Tuning the pressure to reach a chosen lattice parameter c in WMo3N4 (P6_3mc)

Here is the question. At which pressure does the lattice parameter c of WMo3N4 (P6_3mc) reach 5.629 Å, within 0.001 Å? We answer it with PET-OMAD-S calculations in UPET 0.3.1. The catch is that runs exist for 0, 2.5, 5 and 7.5 GPa and for nothing in between.

The search begins at 0 GPa, which gives 5.653 Å. Right now we are too high. From physics, pressure usually shortens the lattice parameters. So the next run should use 2.5 GPa. That run gives 5.645 Å. A linear estimate from the last two points puts the target near 7.5 GPa. We run at 7.5 GPa, the closest available setting. That gives 5.629 Å. This is close enough to 5.629 Å. We are done, after three runs.